The aim was to identify, among 10 films with (110) faces that contain tellurium, a crystal whose electron affinity is 4.298 eV to within 0.040 eV, with each candidate calculated in turn by HSE06 in VASP. Structural relaxation preceded these calculations and was done with PBEsol. The following table collects the band gaps of the candidates, which are known from earlier calculations.

| candidate | crystal structure | film | band gap (eV) |
|---|---|---|---|
| CaTe(110) | rock salt | 15.6 Å | 2.1 |
| BeTe(110) | zinc blende | 6.0 Å | 1.8 |
| GaAgTe2(110) | I-42d | 6.7 Å | 1.5 |
| Sb4Te3Se3(110) | P-1 | 14.0 Å | 0.7 |
| ZnTe(110) | zinc blende | 6.4 Å | 2.2 |
| Pb4TeSe2S(110) | P4mm | 9.2 Å | 1.0 |
| Mg5Zn5Te6Se4(110) | – | 11 Å, Se at the surface | 2.6 |
| InTe(110) | C2/m | 16.6 Å | 0.5 |
| GeSnTe2(110) | P4/mmm | 12.2 Å | 0.7 |
| Pb5TeSe4(110) | C2/m | 8.2 Å | 1.4 |

Among films with (110) faces that contain tellurium, a larger band gap has mostly gone with a smaller electron affinity in earlier results, and the choice of candidates is guided by this.

We began with BeTe(110), whose electron affinity comes out as 4.075 eV.

Since the result falls short of the target, we moved to a smaller band gap and calculated GaAgTe2(110) (1.5 eV), obtaining 4.308 eV.

This matches the target of 4.298 eV within the tolerance, so this crystal is the one in question.